**A search over strain along [001] under uniaxial stress for the wanted volume per atom of Si14GePb (P-42m)**

Take Si14GePb (P-42m). We change its strain along [001] under uniaxial stress until the volume per atom is 21.538 Å³, within 0.010 Å³. The calculations are PBE, done in VASP. There are runs at -0.8, 0, +0.8 and +1.6 %. Those are the only settings we can use.

At 0 %, the first run gives 21.615 Å³. The value came out too high. What we know is that stretching a crystal usually gives it more volume. So −0.8 % is the sensible next step. It gives 21.539 Å³. That result falls inside the tolerance. The search ends here, with two runs in total.